### Screening crystals of space group I4/mmm by bulk modulus

Candidates from a set of 8 crystals of space group I4/mmm are calculated one at a time with GFN1-xTB in tblite, until one shows a bulk modulus of 118.15 GPa within 9.00 GPa. For each candidate, the volume per atom is known from earlier calculations and appears in the table below.

```
candidate  volume per atom (Å³)
Nb7V                      17.66
C                          5.86
TaNb6                     18.74
Cu3AuCl4                  18.16
ZnPb4Se5                  25.53
TaW6                      16.77
CdPb4Se5                  25.94
Cu5Cl4F                   16.92
```

We rely on earlier results for crystals of space group I4/mmm, in which a larger volume per atom mostly accompanies a lower bulk modulus, to select among the candidates.

A first calculation for Cu3AuCl4 gives 79.17 GPa. Since the result is too low, the next candidate has a smaller volume per atom. For TaW6 (16.77 Å³), we obtain 303.04 GPa. A linear estimate from the last two points suggests a volume per atom near 17.92 Å³. The closest remaining candidate is Nb7V, at 17.66 Å³, giving 122.34 GPa. This crystal is the one sought, and the search ends.